To find a crystal with a volume per atom of 19.90 Å³ within 0.50 Å³ among 9 crystals of three elements, candidates are calculated one after another with HSE06+D3 in VASP.

Known values of mean atomic mass for the candidates are as follows.

```
candidate          mean atomic mass (u)
In8Se7S (R3m)                        94
HfW2O8 (P-3m1)                       61
CuCN (R3m)                           30
In2TeSe (P3m1)                      109
H6SeC8 (P2_1)                        12
Mo4Se7S (R3m)                        81
C4S3Cl4 (P-1)                        26
Ca2Al2Se5 (P-3m1)                    59
InBi3S6 (R3m)                        93
```

Earlier results for crystals of three elements show that those with a higher mean atomic mass mostly have a larger volume per atom, and this guides the choice of candidates.

Calculation starts with HfW2O8, whose volume per atom comes out at 16.67 Å³. Since the result falls short of the target, the next choice is Mo4Se7S, whose mean atomic mass of 81 u is higher. It yields 19.87 Å³. This is the crystal that matches 19.90 Å³, found after two runs.